We ask at which pressure the lattice parameter a of InAg2Au (Heusler) reaches 6.6332 Å, within 0.0100 Å. We answer this with PBE calculations in VASP. Calculations are available only at 0, 3, 6 and 12 GPa.

The first run, at 0 GPa, gives 6.7269 Å. The result to date is too high. The next step follows from the fact that pressure usually shortens the lattice parameters. Setting 6 GPa gives 6.5997 Å. The results at 0 GPa and 6 GPa bracket the target. The next run uses 3 GPa, between the two. This yields 6.6579 Å. The target of 6.6332 Å lies between the results for 3 GPa and 6 GPa. These are neighbouring settings. Neither result lies within the tolerance. The closest is 3 GPa, with 6.6579 Å. Linear interpolation reaches the target at about 4.3 GPa.